The strain along [11-20] under uniaxial stress at which the transverse strain of SiGe (wurtzite) equals −0.45 % within 0.04 % is sought. Calculations are carried out with LDA in CP2K 2026.2. Only the settings -2.4, -1.2, +1.2 and +2.4 % are available for runs.

At −1.2 %, a value of 0.21 % is obtained in the first run. Because a crystal that is stretched in one direction usually shrinks across it and the current value is too high, +1.2 % is chosen for the next run. It yields −0.21 %. A straight line through the last two runs reaches the target at about +2.6 %. The nearest available setting, +2.4 %, is used next and gives −0.43 %. This result is accepted as within the tolerance, and the search is concluded.

A complete record of the runs is given in the following table, ordered as they were performed.

| strain (%) | transverse strain (%) |
|---|---|
| −1.2 | 0.21 |
| 1.2 | −0.21 |
| 2.4 | −0.43 |